Searching crystals of space group R3c for a chosen band gap

Using WC in GPAW 26.7.0, we will calculate the band gap of 9 crystals of space group R3c one by one until we find one at 3.70 eV, allowing a deviation of 0.09 eV.

From earlier calculations we already know the volume per atom of each candidate. The table lists them.

```
candidate  volume per atom (Å³)
AlGaO3                      9.3
HfZnO3                     11.5
NaNbO3                     11.9
ScAlO3                      9.8
ScGaO3                     10.7
SiPbS3                     26.6
ZnGeO3                      9.6
NaTaO3                     11.9
AlInS3                     19.3
```

Among crystals of space group R3c, those with a larger volume per atom have mostly shown a smaller band gap in earlier results. That rule guides the choice here.

As a first try, SiPbS3 gives 1.32 eV.

This is too low, so a crystal with a smaller volume per atom is taken next: NaTaO3, with 11.9 Å³. It gives 2.69 eV.

That falls short, so the next candidate is AlGaO3, with a smaller volume per atom of 9.3 Å³. Its result is 3.68 eV.

That value is close enough to the target of 3.70 eV, and this crystal is the one the search was after. It took three runs.